# Formation energy among crystals that contain bismuth

Here the target is a formation energy of −2.096 eV/atom, within 0.090 eV/atom. There are 12 crystals that contain bismuth to choose from. We work through them one at a time with PBEsol in Quantum ESPRESSO. From earlier calculations we have the volume per atom of all candidates. The table lists them.

```
candidate          structure  volume per atom (Å³)
Pb11Bi                  Pmm2                 29.82
Mg6BiSb3                  Cm                 26.15
TaSn2BiO6                R-3                 14.43
NbBiO4                  Cmmm                 14.03
Al3BiAs2                Imm2                 25.51
Li6BiN                 P-6m2                 14.98
ScBiO3      cubic perovskite                 12.98
TaPb2BiO6                R-3                 14.88
CaTa2Bi2O9            I4/mmm                 13.11
ScBiS2                  C2/c                 23.91
InNi3AgBi               P3m1                 15.32
LiBiF6                   R-3                 13.83
```

Among crystals that contain bismuth, a larger volume per atom mostly goes with a higher formation energy. We use this to choose the next candidate.

We begin with ScBiS2. It gives −1.294 eV/atom.

A smaller volume per atom should bring the value down. So we try InNi3AgBi, at 15.32 Å³. The result is 0.065 eV/atom.

InNi3AgBi does not follow the rule of thumb. Its result is further from the target. Other things besides the volume per atom matter, so we press on. A smaller volume per atom should bring the value down. So we try ScBiO3, at 12.98 Å³. The result is −2.118 eV/atom.

So this crystal is the one sought. We stop here.